**Selecting from crystals of space group Pnma that contain sulfur by minimum direct gap**

The question is which of 10 crystals of space group Pnma that contain sulfur has a minimum direct gap of 1.1 eV within 0.1 eV. To answer it, we calculate the minimum direct gap with PBE+D3(BJ) in VASP, taking the candidates one by one.

From earlier calculations we already know the volume per atom of each candidate, as listed in the following table.

```json
[
  {"candidate": "CuBiS2", "volume per atom (Å³)": 21.38},
  {"candidate": "BiSI", "volume per atom (Å³)": 29.86},
  {"candidate": "YCuS2", "volume per atom (Å³)": 19.60},
  {"candidate": "BiSBr", "volume per atom (Å³)": 26.80},
  {"candidate": "SbSCl", "volume per atom (Å³)": 24.66},
  {"candidate": "Bi2S3", "volume per atom (Å³)": 24.28},
  {"candidate": "SbSBr", "volume per atom (Å³)": 26.05},
  {"candidate": "CuPS2", "volume per atom (Å³)": 17.48},
  {"candidate": "BiSCl", "volume per atom (Å³)": 25.28},
  {"candidate": "BiSbS3", "volume per atom (Å³)": 23.86}
]
```

Our choice is guided by earlier results for crystals of space group Pnma that contain sulfur, in which a larger volume per atom mostly went along with a larger minimum direct gap.

The first candidate is BiSI, and the calculation gives a minimum direct gap of 1.8 eV. This is too high, so a crystal with a smaller volume per atom is chosen next: BiSCl, with a volume per atom of 25.28 Å³. It gives 1.9 eV. The rule of thumb fails for BiSCl, whose result lies further from the target, and this reminds us that the volume per atom is not the only influence. We carry on with the search. Since the result is too high, YCuS2 comes next. Its volume per atom of 19.60 Å³ is smaller. The calculation gives 1.1 eV. The calculation for YCuS2 gives 1.1 eV, which meets the target, so the search ends after three runs.